Goal: a volume per atom of 10.9 Å³ (tolerance 0.3 Å³) among 11 crystals that contain manganese. Method: r2SCAN in VASP, one candidate per run.

Below, each candidate is shown with its mean atomic mass, known in advance.

```
candidate,mean atomic mass (u)
MgMn6Ge3Sn3 (P-6m2),71.38
Mn4Co8PbSb3 (Pm-3m),78.98
MnWB4 (P2_1/m),47.00
MnAs (NiAs type),64.93
MnFeH2O4 (Pmc2_1),22.10
Mn4Al5Co (P4/mmm),41.36
MnPtSb (P4_2/mmc),123.93
MnAlCo2 (P4/mmm),49.95
Mn3Si (Fm-3m),48.22
Sr2MnMoO6 (Fm-3m),42.21
MnNiPdPt (P2/m),103.78
```

Earlier results for crystals that contain manganese link the two properties: a higher mean atomic mass mostly means a larger volume per atom. I pick the candidate accordingly.

1. My first calculation was for MnAlCo2. It gave 11.4 Å³.
2. To bring the value down, I picked Mn3Si, with a lower mean atomic mass (48.22 u), and got 10.8 Å³.

This is the crystal the search was meant to find, and no further candidates need checking.